This search goes through 13 crystals that contain sodium until one reaches an effective electron mass of 0.155 mₑ within 0.020 mₑ. Calculations use r2SCAN in VASP, one candidate at a time. The band gap of each candidate is known from earlier calculations:

| candidate | structure | band gap (eV) |
|---|---|---|
| Na3BS3 | C2/c | 3.0 |
| NaAgSe | P4/nmm | 0.8 |
| Na2TeBr6 | Fm-3m | 2.0 |
| Na3AuO | Pm-3m | 1.4 |
| KNaLa2Sn4O12 | I4/mmm | 2.4 |
| Rb5NaSe3 | P-62m | 1.5 |
| Na2TaNbS6 | R3 | 1.2 |
| NaSrCO3F | P-6m2 | 4.2 |
| NaSrP | P4/nmm | 0.7 |
| NaHF2 | R-3m | 7.9 |
| Na2La2Sn3O10 | I4/mmm | 2.5 |
| KNa2CuO2 | I4mm | 2.0 |
| Na3GaF6 | Fm-3m | 6.5 |

The choice of candidate follows a trend seen in earlier results for crystals that contain sodium: a larger band gap mostly comes with a larger effective electron mass. Starting with Na3GaF6, we obtain an effective electron mass of 0.567 mₑ. The result is above the target. We move to a smaller band gap and try Na3BS3 (3.0 eV), which gives 1.597 mₑ. This runs against the rule of thumb. The result for Na3BS3 lies further from the target, so the band gap does not tell the whole story. Since the value is too high, we choose NaSrP, whose band gap is smaller at 0.7 eV. The result is 0.166 mₑ. With this result, the sought crystal is found and the search is complete.